**The pressure at which MnCo2Si (Heusler) reaches a given product of resistivity and mean free path**

This part of the data set asks at which pressure the product of resistivity and mean free path of MnCo2Si (Heusler) reaches 12.51 ×10⁻¹⁶ Ω m², within 0.01 ×10⁻¹⁶ Ω m². The answer comes from calculations with PBEsol in VASP. The settings covered by the runs are 0, 2.5, 5 and 7.5 GPa. No other settings can be checked with this data.

Starting at 0 GPa, the calculation gives 12.74 ×10⁻¹⁶ Ω m².
The first run used a setting at one end of the available range, and its value came out too high. Only settings on one side of it remain, so the next run uses 2.5 GPa. It gives 12.68 ×10⁻¹⁶ Ω m².
From a straight line through the last two points, the target lies at about 9.6 GPa. The run at 7.5 GPa, which is closest to that, gives 12.52 ×10⁻¹⁶ Ω m².
That lies close enough to the target of 12.51 ×10⁻¹⁶ Ω m², so no further runs are needed.